Our aim was to tune the biaxial strain in the (110) plane until the density of KLaZrSnO6 (I-4) came within 0.020 g/cm³ of 6.060 g/cm³. All runs were done in VASP with PBEsol. Our choice was restricted to the settings we could actually run, which were -2, -1, 0, +1 and +2 %.

The run at 0 % comes out at 5.970 g/cm³. Our current value is too low. From physics we expect that stretching a crystal usually lowers its density. Following that, we chose −2 %, and it gave 6.122 g/cm³.

A straight line through the last two runs reaches the target at about −1.2 %. The nearest setting we can use is −1 %, and it gives 6.047 g/cm³. That lies within the tolerance of the target, so no more runs are needed.